The question here is at which thickness of a film with (11-20) faces the mean nearest-neighbour distance of TaNbN2 (P-6m2) reaches 2.1140 Å, to within 0.0020 Å. We answer it with PBE calculations in VASP. Keep in mind that the search is limited to the settings 4.4, 5.9, 7.4 and 8.9 Å, because runs can only be carried out at these.

We begin at 8.9 Å and obtain 2.1575 Å. With the starting setting at one extreme and its result too high, the remaining options all lay in one direction. Following that direction, 7.4 Å was run next and gave 2.1467 Å. We moved in the right direction but stopped short of the target. Going on to 5.9 Å gives 2.1143 Å. That is close enough to the target of 2.1140 Å, and no further runs were needed. In total the search took three runs.

To see the runs side by side, the table below gives each of them in the order it was carried out.

```
thickness (Å)  mean nearest-neighbour distance (Å)
8.9                                         2.1575
7.4                                         2.1467
5.9                                         2.1143
```